**Pressure needed for Au2IO3 (R-3m) to reach a target lattice parameter c**

Calculations with PBEsol in VASP were run to find the pressure that brought the lattice parameter c of Au2IO3 (R-3m) to 15.71 Å within 0.01 Å. The calculations could be set up at 0, 4, 8 and 12 GPa and at no other settings.

A first calculation at 0 GPa returned 15.60 Å.

Since the first run was already at the limit of the range and gave too low a value, the remaining settings all lay in one direction. 4 GPa was selected next. Result: 15.63 Å.

The last two runs, joined by a straight line, indicated about 14.7 GPa. At 12 GPa, the closest available, the result was 15.85 Å.

A straight-line estimate through the last two results gave roughly 6.9 GPa. Rounded to the nearest available setting, 8 GPa, this yielded 15.72 Å.

The result met the target of 15.71 Å within the tolerance, so no further runs were made.